The mean nearest-neighbour distance of Al3Ga2InN6 (P3m1) as a function of biaxial strain in the (11-20) plane

The aim here is to find the biaxial strain in the (11-20) plane at which the mean nearest-neighbour distance of Al3Ga2InN6 (P3m1) reaches 1.9092 Å, within 0.0010 Å. The calculations use PBEsol in VASP. Calculations were possible only at -2.4, -1.6, -0.8 and 0 %.

The first run, at −2.4 %, gives 1.9025 Å.

The value so far is too low. Since stretching a crystal usually moves its atoms apart, the next setting should lie on the side that corrects this, so we try −1.6 %, which gives 1.9097 Å.

The result is within the tolerance, so the search is complete after two runs in total.

From interpolation between the runs, exactly 1.9092 Å corresponds to roughly −1.656 %.